The share of Se replaced by S at which GaIn3Se4 (Pm) reaches a target formation energy

At which share of Se replaced by S does the formation energy of GaIn3Se4 (Pm) come to -0.523 eV/atom? We accept results within 0.007 eV/atom. The calculations use PBE+D3(BJ) in the unnamed code. Only the following settings are possible for the runs: 0, 25, 50, 75 and 100 %.

We start at 75 %. The result is -0.581 eV/atom.

The result is too low. One run is not enough to show the direction. So we also run at 25 %, which gives -0.519 eV/atom.

That is close enough to the target of -0.523 eV/atom. The search stops here.

By interpolation between the runs, the exact target of -0.523 eV/atom lies at about 28.2 %.